The biaxial strain in the (10-10) plane that brings Ga2TeS (R-3m) to a chosen volume per atom

This search looks for the biaxial strain in the (10-10) plane that gives Ga2TeS (R-3m) a volume per atom of 20.927 Å³, within 0.020 Å³. Each run is a calculation with LDA in SIESTA. Runs were possible at a fixed set of values, namely -1, -0.5, 0, +0.5 and +1 %.

At 0 %, the first calculation yields 20.811 Å³. So far the value is too low. Physics tells us that stretching a crystal usually gives it more volume. That points the search toward +1 %. The run there gives 21.032 Å³. Drawing a straight line through the last two results points to about +0.52 %. The closest setting we can use is +0.5 %. It gives 20.921 Å³. This meets the target closely enough, and the search ends.

The runs are gathered in the table that follows. Their order matches the order in which they were made.

| strain (%) | volume per atom (Å³) |
|---|---|
| 0 | 20.811 |
| 1 | 21.032 |
| 0.5 | 20.921 |